Determination of the biaxial strain in the (110) plane at which AlCu3 (Fm-3m) attains a target strain normal to the plane

The aim is to find the biaxial strain in the (110) plane at which the strain normal to the plane of AlCu3 (Fm-3m) equals -0.5 % to within 0.1 %. Calculations were performed with SCAN+rVV10 in VASP 6.6.1. Within this data set, the setting takes the values -1.5, -0.75, +0.75 and +1.5 % only.

A first run was made at -0.75 %. It gives 0.5 %. The value obtained so far is too high, and a crystal that is stretched in a plane usually gets thinner across it. The search therefore moved to +1.5 %, where the result is -1.0 %.

From a straight line through the previous two runs, the target is expected at about +0.75 %. The next run was therefore made at +0.75 % and gives -0.5 %. This is within the tolerance, and the search ends after three runs.

All runs are summarized in the table below, in the sequence in which they were carried out.

```json
[
  {"strain (%)": -0.75, "normal strain (%)": 0.5},
  {"strain (%)": 1.5, "normal strain (%)": -1.0},
  {"strain (%)": 0.75, "normal strain (%)": -0.5}
]
```